Among 11 crystals of three elements, we look for one whose band gap is 1.6 eV, to within 0.2 eV. Each candidate is calculated separately with HSEsol, using VASP 6.6.1. Before these calculations, the structures were relaxed with a different method, PBEsol. The table below lists the mean atomic mass of each candidate, which is already known.

```json
[
  {"candidate": "Zn2TeS", "structure": "R3m", "mean atomic mass (u)": 72.6},
  {"candidate": "CoHg5O6", "structure": "P3m1", "mean atomic mass (u)": 96.5},
  {"candidate": "RbZnF3", "structure": "cubic perovskite", "mean atomic mass (u)": 41.6},
  {"candidate": "Cd3SO2", "structure": "P-3m1", "mean atomic mass (u)": 66.9},
  {"candidate": "Rb2MnF6", "structure": "Fm-3m", "mean atomic mass (u)": 37.8},
  {"candidate": "ZrPb4O6", "structure": "R-3c", "mean atomic mass (u)": 92.4},
  {"candidate": "YbIn2Sb2", "structure": "P-3m1", "mean atomic mass (u)": 129.2},
  {"candidate": "CaClF", "structure": "P4/nmm", "mean atomic mass (u)": 31.5},
  {"candidate": "SrSnO2", "structure": "P4mm", "mean atomic mass (u)": 59.6},
  {"candidate": "Ti3SiO8", "structure": "C2/m", "mean atomic mass (u)": 25.0},
  {"candidate": "Pb2SeS", "structure": "R-3m", "mean atomic mass (u)": 131.4}
]
```

To choose among the candidates, we use a trend seen in earlier results for crystals of three elements: those with a higher mean atomic mass mostly show a smaller band gap.

1. Our starting candidate is Zn2TeS. Its band gap turns out to be 1.2 eV.
2. Since the value is too low, the next candidate should have a lower mean atomic mass. We take Cd3SO2, with 66.9 u, which gives 0.0 eV.
3. This result for Cd3SO2 lies further from the target, which the rule of thumb did not predict. So the mean atomic mass is only part of the picture, and we carry on. Since the value is too low, the next candidate should have a lower mean atomic mass. We take RbZnF3, with 41.6 u, which gives 6.1 eV.
4. The last two results give a linear estimate. The target should lie at a mean atomic mass of about 60.3 u. Among those left, SrSnO2 is closest at 59.6 u. It yields 1.7 eV.

The result lies within the tolerance, which makes this the crystal sought. No further candidates need to be checked.